### Locating the strain along [100] under uniaxial stress at which MnCuP (P4/nmm) attains a target maximum atomic spin moment

We determine the strain along [100] under uniaxial stress at which the maximum atomic spin moment of MnCuP (P4/nmm) reaches 2.81 μB to within 0.01 μB, using PBE calculations in VASP 6.6.1. The settings considered here are limited to -2.4, -1.2, 0, +1.2 and +2.4 %.

The first calculation, at 0 %, gives 2.85 μB. With the result too high and only one point available, the trend cannot be inferred, so we also calculate at +1.2 %, obtaining 2.89 μB. The last two runs, joined by a straight line, indicate a setting of about -1.2 %. The nearest available choice is -1.2 %, returning 2.81 μB. The result agrees with 2.81 μB to within the tolerance, so the search ends here, after three runs in total.